**Determination of the biaxial strain in the (001) plane at which ReMoO6 (P4/mmm) attains a prescribed in-plane stress**

For ReMoO6 (P4/mmm), the biaxial strain in the (001) plane is sought at which an in-plane stress of 12.134 GPa is obtained, with a tolerance of 1.000 GPa. All runs were carried out with r2SCAN in the unnamed plane-wave code. Runs are possible at -2, -1, +1 and +2 % only, and no other settings were considered.

The first calculation, at −1 %, gives −6.946 GPa.

The last value was found to be too low. This points to the side of +2 %, because more stretching needs more tensile stress, and a value of 12.072 GPa was obtained with that setting.

The result therefore agrees with the target of 12.134 GPa within the tolerance, so no further runs were made. In total, two runs were required.